# Finding the biaxial strain in the (100) plane that gives GaInO3 (Cm) a set volume per atom

For GaInO3 (Cm), we search for the biaxial strain in the (100) plane that brings the volume per atom to 12.25 Å³. A result within 0.02 Å³ counts as a match. The method is PET-OMAD-S, and the program is UPET. Only the following settings are possible for the runs: -3, -1.5, 0, +1.5 and +3 %.

The first result, at -3 %, is 11.89 Å³. The result was too low, so the setting had to change. From physics, stretching a crystal usually gives it more volume. This points to 0 %, which gave 11.99 Å³.

The last step helped, but it was too small. The next run is at +1.5 %, further on. It gives 12.11 Å³. The last two runs give a linear estimate of about +3.3 %. The nearest available setting is +3 %. It gives 12.24 Å³. This is within the tolerance, and the search is finished.